The in-plane stress of TiZn (CsCl type) should come to -1.360 GPa, within 0.200 GPa. I searched for the biaxial strain in the (001) plane that does this, using PBE in GPAW 26.7.0. Keep in mind that the settings are limited to -1.6, -0.8, +0.8 and +1.6 %.

I began with a run at -0.8 %. It came out at -0.857 GPa. So far the value is too high. Since more stretching needs more tensile stress, the next setting should be -1.6 %. It gives -1.449 GPa. This lies within the tolerance of the target. The search took two runs.